## The band gap of SrSe (rock salt) as a function of the pressure

Calculations with G0W0@PBE in VASP are used to find a pressure for SrSe (rock salt). At that setting, the band gap should equal 3.360 eV within 0.010 eV. Each structure had first been relaxed with a different method, r2SCAN. Runs are possible at 0, 1, 2 and 4 GPa, and at no other setting.

The first setting is 0 GPa. It gives 3.577 eV.

The value from the first run is too high. That run used the outermost setting, so nothing lies further in that direction. We therefore turn to 2 GPa, and obtain 3.465 eV.

A linear estimate from the last two results points to about 3.9 GPa. We take the closest setting, 4 GPa, and obtain 3.361 eV.

The target of 3.360 eV is thus met. The search required three runs.